At what pressure does the Fermi velocity of Cd2AsI (P-6m2) come to 4.879 ×10⁵ m/s, within 0.010 ×10⁵ m/s? Calculations with PBE in FLEUR MaX-R8.1 provide the answer. The structures used here had previously been relaxed with r2SCAN. I could run the calculations only at the following settings: 0, 0.5, 1 and 2 GPa.

A first run at 0 GPa resulted in 4.747 ×10⁵ m/s.

At the extreme setting used first, the result came out too low. This left settings on one side only, and the following run, at 1 GPa, gave 4.872 ×10⁵ m/s. This is within the tolerance, so the search ended there after two runs.